Among 9 crystals of space group R-3m, we look for one whose minimum optical phonon frequency comes to 67.74 cm⁻¹, with a tolerance of 2.00 cm⁻¹. We compute the minimum optical phonon frequency candidate by candidate, using r2SCAN in VASP.

Earlier calculations supply the volume per atom for all candidates, and I list them here.

| candidate | volume per atom (Å³) |
|---|---|
| ZrTaC2 | 12.01 |
| CsICl2 | 36.11 |
| PtRu | 14.42 |
| RbLaS2 | 30.84 |
| LaAgO2 | 19.38 |
| CdGeN2 | 16.40 |
| InAlN2 | 10.44 |
| SrP2C | 30.83 |
| GaN | 11.99 |

Earlier results show a trend for crystals of space group R-3m. When their volume per atom is larger, their minimum optical phonon frequency is mostly lower, so I let this guide the choice.

1. The search opens with CsICl2, which gives 46.66 cm⁻¹.
2. Because the result is too low, we move to a smaller volume per atom and choose SrP2C (30.83 Å³). Its result is 102.83 cm⁻¹.
3. Since the last value is too high, the next candidate is RbLaS2, with a larger volume per atom of 30.84 Å³. We obtain 67.85 cm⁻¹.

The search stops here, after three runs, because this crystal meets the target closely enough.